Search over share of Ti replaced by Nb for a target linear thermal expansion coefficient at 300 K in TiB2 (P6/mmm)

At which share of Ti replaced by Nb does the linear thermal expansion coefficient at 300 K of TiB2 (P6/mmm) come to 4.76 ×10⁻⁶/K, within 0.04 ×10⁻⁶/K? Calculations with PBEsol in VASP 6.6.1 are used to answer this. Runs are possible at 0, 33.3, 66.7 and 100 % only, so the answer has to be one of these settings.

Starting at 100 %, the calculation gives 5.61 ×10⁻⁶/K. With the first setting already at the limit of the range and its result too high, every remaining candidate lies on one side. Next in line is 33.3 %, with a result of 4.74 ×10⁻⁶/K. With this value inside the tolerance, the search stops after two runs. By interpolating between the runs, the setting that gives exactly 4.76 ×10⁻⁶/K comes to about 34.8 %.